Which of 10 point defects in crystals that contain thorium has a defect formation energy of -3.363 eV, within 0.100 eV? The defect formation energy is calculated for one candidate at a time with PET-MAD-S 1.6 in UPET. Earlier calculations provide the outward shift of the neighbours for every candidate, as given in the following table.

```
candidate  crystal structure                                                                 defect  mean outward shift of neighbours (Å)
ThSiS                 I4/mmm                                           Si vacancy, cell of 29 atoms                                  0.07
ThPt2            cubic Laves                                           Th vacancy, cell of 23 atoms                                 -0.11
ThAu                    Cmcm  Au vacancy, +1.5% biaxial strain in the (001) plane, cell of 23 atoms                                 -0.07
ThSi                P6_3/mmc                                           Th vacancy, cell of 31 atoms                                 -0.01
ThGa                    Pnma                             Th vacancy (site 2 of 2), cell of 31 atoms                                  0.00
ThAgPO                P4/nmm                                           Th vacancy, cell of 31 atoms                                  0.24
ThAlRh                 P-62m                                           Th vacancy, cell of 26 atoms                                  0.01
ThTiB4                  Cmmm                                           Ti vacancy, cell of 23 atoms                                  0.04
ThB6                   Pm-3m                                            B vacancy, cell of 27 atoms                                 -0.04
ThAl8Pd4              I4/mmm                                    Th-on-Pd antisite, cell of 26 atoms                                  0.23
```

For point defects in crystals that contain thorium, previous results indicate that the defect formation energy is mostly higher where the outward shift of the neighbours is larger. The choice of candidates is guided accordingly. Calculation begins with the Th vacancy in ThGa, which gives 1.729 eV. The result is too high, so a crystal with a smaller outward shift of the neighbours is taken next: the Th vacancy in ThPt2, with an outward shift of the neighbours of -0.11 Å. It gives -3.387 eV. This candidate satisfies the target within the tolerance, which completes the search after two runs.